Calculations with MACE-MPA-0 in MACE were used to find the biaxial strain in the (001) plane at which Ge3Sn5 (P-43m) attains an in-plane stress of -1.17 GPa, within 0.10 GPa. Only the values -2.4, -1.2, +1.2 and +2.4 % can be sampled in the calculations.

A first run was made at +1.2 % and gave 0.49 GPa. The result up to this point was too high. This, together with the fact that more stretching needs more tensile stress, led to -1.2 % being calculated next, and -0.53 GPa was obtained. A straight line through the last two runs reaches the target at about -2.7 %. The nearest available setting, -2.4 %, gave -1.13 GPa. As this falls within the tolerance, no further settings were examined.

All runs are summarized below in chronological order.

```
strain (%)  in-plane stress (GPa)
1.2                          0.49
-1.2                        -0.53
-2.4                        -1.13
```